**A search over the pressure for a desired entropy at 298 K in GaCuO2 (R-3m)**

This section seeks the pressure for which GaCuO2 (R-3m) attains an entropy at 298 K of 21.2 J/(K·mol of atoms), allowing a deviation of 0.1 J/(K·mol of atoms). The entropy at 298 K is calculated with PET-OMAD-S using UPET. Runs were possible at 0, 5, 10, 15 and 20 GPa only, and the discussion below is confined to these settings.

The first calculation, at 0 GPa, gives 21.4 J/(K·mol of atoms).

With the initial run placed at the end of the range and its result lying above the target, every remaining candidate setting lies on a single side. Of these, 5 GPa is taken next, and it gives 20.8 J/(K·mol of atoms).

No available setting reproduces the target of 21.2 J/(K·mol of atoms) within the tolerance. The target lies between the results for the neighbouring settings 0 GPa and 5 GPa, yet neither is sufficiently close. The nearer of the two is 0 GPa, with 21.4 J/(K·mol of atoms), and a linear interpolation between the two results reaches the target at approximately 1.7 GPa.